The task is to identify, among 11 crystals of three elements, one with a volume per atom of 12.5 Å³ within 0.8 Å³. Calculations with MACE-MPA-0 in MACE are carried out for one candidate at a time.

For all candidates the mean atomic mass is available in advance. The values are as follows.

```
candidate  structure  mean atomic mass (u)
NaInTe2       I4/mcm                    98
In2Cu3Au       P-6m2                   103
ZnPb2S3       I4/mmm                    96
PtRh2Mo         Pmm2                   124
In3Sb2As       I-4m2                   110
CoNiCu          Imm2                    60
Li4SiO4         Cmcm                    13
InNi6Sn        P-6m2                    73
TaAl2Ir        I-4m2                   107
Ti2NbMo3        Cmmm                    79
MnAl2Ni3      P4/mmm                    47
```

Within crystals of three elements, earlier results suggest that the volume per atom is mostly larger where the mean atomic mass is higher. The candidates are chosen with this in mind.

The first candidate is Li4SiO4, whose volume per atom comes out as 9.5 Å³.

Since the value falls short of the target, the next candidate was chosen with a higher mean atomic mass. This is CoNiCu, at 60 u, and the result was 11.3 Å³.

A straight line through the last two results places the target at a mean atomic mass of about 91 u. Of the remaining candidates, ZnPb2S3 comes nearest, at 96 u, and it gave 26.3 Å³.

A linear estimate from the last two results suggests a mean atomic mass of roughly 63 u. The closest remaining candidate is InNi6Sn, with 73 u, whose calculation yielded 13.0 Å³.

As this agrees with the target of 12.5 Å³, the crystal in question is the one sought, found after four runs.